The aim here is to find the biaxial strain in the (001) plane at which MgZnSi2N4 (P2_1) has a density of 3.97 g/cm³, within 0.01 g/cm³. The density was calculated with PET-OMAD-S in UPET 0.3.1. Only the settings -0.75, 0, +0.75 and +1.5 % are accessible in these calculations.

The search begins at 0 %, with a result of 4.00 g/cm³. Our value is too high. We know that stretching a crystal usually lowers its density, so the next setting to try is +1.5 %, and it yields 3.93 g/cm³. The linear estimate based on the last two runs is about +0.64 %. At +0.75 %, the nearest setting available, the result is 3.97 g/cm³. This value is close enough to the target of 3.97 g/cm³, and no further runs are needed.